Searching crystals of three elements for a given longitudinal speed of sound

This part of the data set asks which of 9 crystals of three elements has a longitudinal speed of sound of 5.00 km/s, within 0.07 km/s. The longitudinal speed of sound is calculated for one candidate at a time with SevenNet-l3i5 in SevenNet. Earlier calculations give the volume per atom for every candidate, as shown in the following table.

\begin{tabular}{lr}
\hline
candidate & volume per atom (Å³) \\
\hline
ScVNi2 (P4/mmm) & 14.1 \\
W3SiGe5 (Fmm2) & 15.1 \\
TaW2N3 (P-3m1) & 10.2 \\
SnPb3Te4 (Pm-3m) & 34.8 \\
Co3Ni2Pd (P-3m1) & 11.7 \\
HfNbNi2 (P4/mmm) & 15.5 \\
Co4NiGe10 (I4/mmm) & 14.8 \\
Al2Ni9Ge (P-3m1) & 11.3 \\
Sc2ZnO4 (R3m) & 12.6 \\
\hline
\end{tabular}

Within crystals of three elements, previous results show an opposite trend between the two properties: as the volume per atom increases, the longitudinal speed of sound mostly decreases. The next candidate is chosen with this in mind. The search begins with Sc2ZnO4, which gives 7.36 km/s. Too high, so the next choice is SnPb3Te4, whose volume per atom is larger (34.8 Å³). The result is 3.02 km/s. That is below the target. The next candidate therefore has a smaller volume per atom: W3SiGe5, at 15.1 Å³, which gives 5.00 km/s. This crystal meets the target of 5.00 km/s, which ends the search.